Task: find the pressure at which NaScHf2O6 (Pmm2) has a mean nearest-neighbour distance of 2.0686 Å ± 0.0005 Å, using PBEsol in VASP. No setting other than 0, 1.5, 3 and 4.5 GPa can be run.

The first run, at 3 GPa, gives 2.0619 Å. The value so far is too low. Since pressure usually brings the atoms closer together, the next setting is 1.5 GPa, which gives 2.0651 Å. A straight line through the last two runs reaches the target near −0.1 GPa. The nearest available setting is 0 GPa, which gives 2.0688 Å. That meets the target 2.0686 Å within the tolerance. Search complete after three runs.